# Finding the pressure that gives HfWMo2N4 (P2/m) a target change in volume per atom

At which pressure does the change in volume per atom of HfWMo2N4 (P2/m) reach −2.4 %, within 0.1 %? I answer this with revPBE calculations in SIESTA. Only the settings 2, 4, 6 and 8 GPa can be calculated here.

At 4 GPa, the first result is −1.2 %.

As the value is too high and one run leaves the direction open, my second run is at 8 GPa, with −2.4 %.

This falls within the tolerance, so I ended the search.